The search runs over 13 crystals that contain niobium. The target formation energy is -0.2193 eV/atom, within 0.0500 eV/atom. One candidate at a time gets a PBEsol calculation in GPAW 26.7.0. Here is the volume per atom of each candidate. We know these from earlier calculations.

| candidate | volume per atom (Å³) |
|---|---|
| ScNbBr2N2 (P-6m2) | 17.8 |
| TaNb5N6 (Pmm2) | 10.6 |
| NbMoAs4 (P2/m) | 17.1 |
| TiNbSi2 (Heusler) | 15.0 |
| TiTaNb2N4 (P4/mmm) | 10.2 |
| Cs2NbSbO6 (Fm-3m) | 13.8 |
| Nb3Hg (Pm-3n) | 17.9 |
| HfTaNb2C4 (C2/m) | 11.3 |
| Nb2Mo3 (C2/m) | 16.1 |
| Ta3Nb3Al2 (Pmm2) | 17.1 |
| NbPSe (Immm) | 17.0 |
| NbN (wurtzite) | 12.8 |
| NbP (rock salt) | 15.8 |

Earlier results give us a hint for crystals that contain niobium. Those with a larger volume per atom mostly have a higher formation energy as well. We let this guide the choice.

1. First up is TaNb5N6, which gives -1.3591 eV/atom.
2. Too low. We move to Nb2Mo3, whose volume per atom is larger at 16.1 Å³. That gives -0.0825 eV/atom.
3. Draw a straight line through the last two results. It puts the target at a volume per atom of about 15.5 Å³. Of the crystals left, NbP comes nearest, at 15.8 Å³. It gives -0.7028 eV/atom.

Start with the rule that guided the search. Combined with our results, it says the volume per atom should lie between 15.8 Å³ and 16.1 Å³. Then compare that with the candidates still untried. There is no overlap. The nearest we came was -0.0825 eV/atom, for Nb2Mo3. So we stop here without finding the crystal we wanted.